Calculations with PBEsol in VASP are used to find the biaxial strain in the (0001) plane at which the in-plane stress of La2O3 (P-3m1) is 5.41 GPa, within 0.60 GPa. The available runs are restricted to -2.4, -1.2, +1.2 and +2.4 %, and no intermediate settings can be computed.

At -2.4 %, the first calculation yields -6.24 GPa. The current value is too low. It is known that more stretching needs more tensile stress. The search therefore moves to -1.2 %, which yields -2.97 GPa. The straight line through the two most recent results meets the target at roughly +1.9 %. At +2.4 %, the nearest setting that can be used, the calculation gives 5.07 GPa. The result is within the tolerance, so the search is complete after three runs.